## A search among crystals of two elements for a given density

The task is to find, among 12 crystals of two elements, a crystal with a density of 8.0 g/cm³, within 0.5 g/cm³. Candidates are calculated one at a time with HSE06 in the unnamed code. The candidates and their known mean atomic mass are as follows.

```
candidate   structure  mean atomic mass (u)
Na3P        ReO3 type                 24.99
VMo2           I4/mmm                 80.95
Ta5Nb            R-3m                166.28
Al3Pt      Cu3Au type                 69.01
NbPd           P4/nmm                 99.66
AgPt3      Cu3Au type                173.28
WO3         ReO3 type                 57.96
Cu4Mo            I4/m                 70.03
SiO2           C222_1                 20.03
Ta2C             Pnnm                124.64
Ag3Sn            Pmmn                110.58
MgTe        NiAs type                 75.95
```

Earlier results for crystals of two elements show that a higher mean atomic mass mostly comes with a higher density. This trend guides the choice of candidates.

The first candidate is Ag3Sn, with a calculated density of 9.6 g/cm³. Too high. Moving to a lower mean atomic mass, the next candidate is NbPd (99.66 u), with a result of 10.1 g/cm³. Contrary to expectation, NbPd gave a result further from the target, so the mean atomic mass is not the sole determinant. The search proceeds. Since the value exceeds the target, a crystal with a lower mean atomic mass is chosen next. This is VMo2, at 80.95 u, which gives 9.3 g/cm³. Linear estimation from the last two results places the target near a mean atomic mass of 50.55 u. The closest remaining candidate is WO3, at 57.96 u, which gives 7.1 g/cm³. Drawing a straight line through the two latest results gives a mean atomic mass of roughly 67.36 u. Among the candidates left, Al3Pt (69.01 u) is closest and gives 7.7 g/cm³. This lies inside the tolerance, which identifies this crystal as the one sought.